We calculate the density of 9 crystals of two elements one by one with PBE in the unnamed plane-wave code until one reaches 3.0 g/cm³ within 0.2 g/cm³. The mean atomic mass of each candidate is already known and appears in the following table.

| candidate | structure | mean atomic mass (u) |
|---|---|---|
| Si3Ge2 | P6/mmm | 45.9 |
| Si5N3 | P-3m1 | 22.8 |
| Ta5Ru | P4/mmm | 167.6 |
| Ba2B5 | P6/mmm | 47.0 |
| MgO | Cmcm | 20.2 |
| MoAs3 | Cu3Au type | 80.2 |
| Si4Se | P-6m2 | 38.3 |
| Y3Rh | Cu3Au type | 92.4 |
| Sn2C3 | P-3m1 | 54.7 |

Among crystals of two elements, a higher mean atomic mass mostly goes with a higher density, according to earlier results. The search uses this to pick the next candidate. Our first calculation, for MoAs3, gives a density of 7.6 g/cm³. The result is too high. A lower mean atomic mass points to Si5N3, with 22.8 u, and the calculation gives 2.7 g/cm³. This is too low, so we turn to a crystal with a higher mean atomic mass: Si4Se, with 38.3 u, which gives 3.0 g/cm³. This crystal is the one the search looks for, so it ends here.